**Screening crystals that contain gallium for a target maximum zone-centre phonon frequency without LO shift**

Search among 13 crystals that contain gallium for a maximum zone-centre phonon frequency without LO shift of 262 cm⁻¹, tolerance 20 cm⁻¹. Method: PBEsol in the unnamed code, one candidate per run. The mean atomic mass of each candidate is already known:

| candidate | structure | mean atomic mass (u) |
|---|---|---|
| Ga3Sb2P | Imm2 | 80.6 |
| GaBiS3 | R3c | 75.0 |
| AlGa3In2P6 | P3m1 | 54.3 |
| GaHgSbTe | R3m | 129.9 |
| Ga4Bi3Sb | I4mm | 128.4 |
| Al4GaIn7N12 | P3m1 | 47.9 |
| Ga5As4P | Imm2 | 67.9 |
| InGaZnO4 | Imma | 44.8 |
| Ga3In2As5 | I-4m2 | 81.3 |
| Ga2SbP | P-4m2 | 73.0 |
| GaIn5SbP5 | Pmm2 | 76.7 |
| ScGa2InS6 | Imm2 | 49.2 |
| La2GaInO6 | R3 | 55.8 |

Earlier results on crystals that contain gallium are used here. In that group, the maximum zone-centre phonon frequency without LO shift is mostly lower where the mean atomic mass is higher. The first run is on InGaZnO4. It gives 625 cm⁻¹. Too high. Next is a crystal with a higher mean atomic mass: Ga3In2As5, at 81.3 u. It gives 260 cm⁻¹. That matches the target of 262 cm⁻¹. This is the crystal sought.